My goal was a density of 10.111 g/cm³ for AuPdSn2 (P-3m1), within 0.005 g/cm³, by adjusting the strain along [0001] under uniaxial stress. I did the calculations in Quantum ESPRESSO 7.5 at the PBE level. Runs are possible only at -1.5, -0.75, 0, +0.75 and +1.5 %.

The first calculation was at 0 %. It came out at 10.161 g/cm³. The last result was too high, and since stretching a crystal usually lowers its density, +1.5 % was the sensible next setting. That run gave 10.111 g/cm³. This is close enough to 10.111 g/cm³, and the search ended with that run.